Search over biaxial strain in the (10-10) plane for a target mean nearest-neighbour distance of Cr2AlC (P6_3/mmc)

To find the biaxial strain in the (10-10) plane giving Cr2AlC (P6_3/mmc) a mean nearest-neighbour distance of 2.1037 Å (tolerance 0.0010 Å), a series of LDA calculations was run in CP2K 2026.2. Runs are limited to -2, -1, 0, +1 and +2 %.

The first run, at 0 %, gives 2.0970 Å. The last value is too low. Because stretching a crystal usually moves its atoms apart, the search moves to +2 %. The result there is 2.1031 Å. This meets the target of 2.1037 Å within the tolerance, and the search stops here.